The aim of this search is an elastic constant C33 of 728.0 GPa within 20.0 GPa among 11 crystals that contain carbon. The elastic constant C33 of each candidate was calculated individually with PET-OMAD-S in UPET.

The volume per atom of each candidate is known from earlier calculations and is listed below.

```
candidate  structure  volume per atom (Å³)
Ta2NbV3C6        P-6                 10.96
AlWPC           P3m1                 15.25
TiMoC           P3m1                 12.27
W2SiC           R-3m                 12.49
Ti3Nb2CN4        R3m                  9.90
ZrSi2SnC2       P3m1                 15.46
TaSiC2         P-4m2                 12.17
Si5C           I-4m2                 16.34
CaCdC2O6         R-3                 11.78
ZrSi7C8         P3m1                 11.03
TaV2RuCN3       P3m1                  9.37
```

I picked the next candidate using a trend seen in earlier results for crystals that contain carbon, where those with a larger volume per atom mostly have a lower elastic constant C33. The first candidate is ZrSi7C8, whose elastic constant C33 comes out as 466.1 GPa. Since the result falls short of the target, the next candidate has a smaller volume per atom. I took Ti3Nb2CN4 (9.90 Å³) and obtained 426.4 GPa. Contrary to expectation, Ti3Nb2CN4 ends up further from the target, a reminder that the volume per atom is not all that counts. I continued from this point. Since the result falls short of the target, the next candidate has a smaller volume per atom. I took TaV2RuCN3 (9.37 Å³) and obtained 720.3 GPa. This crystal is therefore the one I was looking for.